I used r2SCAN in the unnamed plane-wave code to find which of 16 crystals that contain gallium reaches a band gap of 2.39 eV. The tolerance was 0.20 eV, and each run covered one candidate. Here is the mean nearest-neighbour distance of each candidate, taken from earlier calculations.

```
candidate,structure,mean nearest-neighbour distance (Å)
YSc2GaN4,I4/mmm,2.1753
Ga2InAs2N,P3m1,2.2960
K2GaBO4,F-43m,1.9273
AlGa2InAs4,R3m,2.4804
Ga8Sb7P,F-43m,2.5731
GaInSbN,Pmc2_1,2.2056
GaIn2As2P,I-4m2,2.5204
GaAlN2,P-6m2,1.9059
AlGaGeO5,Pc,1.7884
GaAlSb2,C222,2.8108
AlGa3AsN3,P3m1,1.9877
MgScGaSnN4,Pm,2.0146
ThGa2C,R-3m,2.1123
Ga3B2P5,R3m,2.1367
GaNiCu,P3m1,2.4653
AlGa2BP4,Pm,2.1777
```

Earlier results for crystals that contain gallium show that those with a larger mean nearest-neighbour distance mostly have a smaller band gap. I used that to choose among the candidates.

I started with ThGa2C, which gives 0.00 eV.

Too low, so I picked AlGaGeO5, whose mean nearest-neighbour distance is smaller at 1.7884 Å. Its result is 3.82 eV.

The last two results, on a straight line, reach the target at a mean nearest-neighbour distance near 1.9097 Å. Among the candidates left, GaAlN2 is nearest with 1.9059 Å. It comes out at 2.42 eV.

That matches the target of 2.39 eV. The search ends with this crystal, after three runs.